For CdSe (zinc blende), we search for the share of Cd replaced by Mg that gives a band gap of 2.908 eV within 0.100 eV, using HSE06 in the unnamed plane-wave code. The data set contains runs at 0, 25, 50, 75 and 100 % only.

The search begins at 100 %, which gives 3.604 eV.

A value that is too high at the outermost setting leaves only one direction open. The search therefore tries 75 % next and obtains 2.973 eV.

With 2.973 eV at 75 %, the result lies within the tolerance, and the search ends after two runs.